We sought the biaxial strain in the (0001) plane at which Si4GeSn3 (P3m1) had a mean nearest-neighbour distance of 2.517 Å, within 0.002 Å, and answered the question with PBEsol in VASP. No settings other than -1.6, -0.8, 0, +0.8 and +1.6 % could be used for the runs.

The value obtained in the first run, at +1.6 %, was 2.521 Å. So far the result had been too high. It is known that stretching a crystal usually moves its atoms apart. The search therefore moved to 0 %, and this gave 2.501 Å. With the target between the values at 0 % and +1.6 %, the search continued at +0.8 %, in between, where it gave 2.511 Å. Neither of the neighbouring settings +0.8 % and +1.6 % gave a result within the tolerance, although the target of 2.517 Å lay between them. Of the two, +1.6 % was closer, with 2.521 Å. By a straight line between the results, the target corresponded to about +1.28 %.